Which of 9 crystals of space group Amm2 has an electronic permittivity of 9.8, within 0.2? The electronic permittivity is calculated for one candidate at a time, with PBEsol in VASP 6.6.1. Earlier calculations give the band gap of each candidate. The table lists them.

| candidate | band gap (eV) |
|---|---|
| NaLiMg2F6 | 6.908 |
| Zr2HfTiO8 | 2.754 |
| BaHf2PbO6 | 3.718 |
| TaSbO5 | 1.210 |
| Al3InP4 | 1.273 |
| HfSi3C4 | 0.897 |
| MgTaVO6 | 1.790 |
| NbTlF8 | 1.667 |
| Mg2ZnCdSeS3 | 1.519 |

Among crystals of space group Amm2, a larger band gap mostly goes with a lower electronic permittivity. Earlier results show this. We use it to pick the next candidate.

First up: Mg2ZnCdSeS3, with an electronic permittivity of 5.3.

The value is below the target. Next is HfSi3C4, with a smaller band gap of 0.897 eV. It gives 9.9.

It meets the tolerance. This crystal is the answer, found after two runs.